# The volume per atom of crystals that contain silicon and the search for a specified value

This search examines 14 crystals that contain silicon for a volume per atom of 30.08 Å³, with a tolerance of 0.70 Å³. Each candidate is calculated individually with PW91, using SIESTA 5.4.2.

For all candidates, the mean atomic mass is available in advance, as shown below.

```
candidate,structure,mean atomic mass (u)
SiC,R3m,20.0
LuIn2Si,P4/mmm,108.2
Co2PtSi6,Immm,53.5
Ca2TiSiO6,Fm-3m,25.2
Ni4Si3Ge,Pm,49.0
SiSn,P-3m1,73.4
Co2NiSi6,Immm,38.3
CoRuSi2,P4/mmm,54.0
TiSi2O6,C222,22.2
SiGe5Sn6,Cm,92.0
SiSn,Imm2,73.4
Si2GeO6,C222,25.0
BeSiN2,P-6m2,16.3
RuSi,P2_13,64.6
```

The choice of candidates is guided by earlier results for crystals that contain silicon, in which a higher mean atomic mass mostly accompanies a larger volume per atom.

For Si2GeO6, the first candidate, the volume per atom comes out as 14.90 Å³. This is too low, so a crystal with a higher mean atomic mass is taken next. The choice is SiGe5Sn6, with a mean atomic mass of 92.0 u, and it gives 30.22 Å³. It is thus the crystal that was sought, and the search ends here.